Target: a density of 7.56 g/cm³ for Pb2SeS (R-3m), within 0.01 g/cm³, set by strain along [0001] under uniaxial stress. Runs use PBE in GPAW. The accessible settings are limited to 0, +1.5, +3 and +4.5 %.

A first run at 0 % yields 7.67 g/cm³. Because stretching a crystal usually lowers its density, a value that is too high calls for a move to +3 %. That setting gives 7.60 g/cm³.

A linear estimate from the last two runs puts the target near +4.7 %. The closest setting available is +4.5 %, which gives 7.56 g/cm³. This meets the target within the tolerance, and no further runs are needed.